Dependence of the lattice parameter c of Sb2TeSe2 (R-3m) on pressure

The aim is to find the pressure at which the lattice parameter c of Sb2TeSe2 (R-3m) reaches 29.1589 Å, within 0.0600 Å. Calculations with HSE06+D3 in VASP 6.6.1 are used to answer this. Because the runs were restricted to 0, 0.5, 1 and 2 GPa, intermediate settings are not considered here.

The search begins at 1 GPa, where the result is 29.0457 Å. As the result is too low and pressure usually shortens the lattice parameters, the search moves to 0.5 GPa. That run gives 29.3280 Å. The target 29.1589 Å falls between the results for 0.5 GPa and 1 GPa, which are adjacent settings. Both miss the tolerance. Closest: 1 GPa, at 29.0457 Å. A straight line between the two results crosses the target near 0.80 GPa.